**Finding the pressure that gives SiS2 (P3_221) a chosen volume per atom**

We want to find the pressure at which SiS2 (P3_221) has a volume per atom of 20.175 Å³, give or take 0.100 Å³. To get there we run r2SCAN calculations in the unnamed plane-wave code. The list of possible settings is short: 0, 1.5, 3 and 4.5 GPa. Nothing outside that list can be run.

The first run is at 0 GPa, and it gives 21.686 Å³. Here the physics tells us where to go: pressure lowers the volume per atom. Our value is too high, so we step to 3 GPa and get 20.238 Å³. That falls within the tolerance, so we are done.